Sought here is the biaxial strain in the (10-10) plane at which Na2Pt (P6_3/mmc) attains a volume per atom of 21.77 Å³, within 0.02 Å³, as calculated with PBE in GPAW. Only the following settings are available for the runs: 0, +0.5, +1 and +1.5 %.

With the first setting, 0 %, the value is 21.65 Å³. It is known that stretching a crystal usually gives it more volume. As the current value is too low, the next setting is +1 %, and it gives 21.90 Å³.

From a linear estimate through the last two runs, the target lies at about +0.48 %. The closest setting, +0.5 %, gives 21.78 Å³. With this, the search is complete after three runs.